The degree of spin polarisation near the Fermi level is calculated with PBEsol in GPAW 26.7.0 for one candidate at a time, until one of 12 crystals that contain platinum gives 27 % within 2 %. Values of mean nearest-neighbour distance already calculated for the candidates are collected in the following table.

```
candidate,structure,mean nearest-neighbour distance (Å)
HfCo2Pt2,I4/mmm,2.55
Co3Ni3CuPt,P-4m2,2.48
Mn3Fe2Pt,P-3m1,2.45
Co3Pt2,P-3m1,2.50
VPt4Ge,P-6m2,2.55
Fe6PtGe,P4/mmm,2.51
CrPtTe4,P-3m1,2.68
FeNiPdPt,P2/m,2.62
Fe3CoNiPt,P4mm,2.48
CoCu2Pt,P4mm,2.51
MnGaPt2,Heusler,2.66
FePd2Pt,Heusler,2.65
```

For crystals that contain platinum, earlier calculations indicate that the degree of spin polarisation near the Fermi level is mostly lower where the mean nearest-neighbour distance is larger. Candidates are selected with this in mind.

The search starts with Mn3Fe2Pt, for which 72 % is obtained. Since the value is too high, FeNiPdPt is calculated next for its larger mean nearest-neighbour distance of 2.62 Å. The result is 62 %. Too high. A larger mean nearest-neighbour distance is chosen next, that of MnGaPt2 (2.66 Å), which yields 18 %. From a straight line through the two latest results, a mean nearest-neighbour distance of about 2.65 Å is expected. Of the remaining crystals, FePd2Pt (2.65 Å) is nearest, giving 21 %. No crystal meeting the target of 27 % was found. The results and the search rule place the required mean nearest-neighbour distance in the interval from 2.62 Å to 2.65 Å, and this interval is not reached by any candidate not yet computed. The result closest to it was that of FePd2Pt, with 21 %.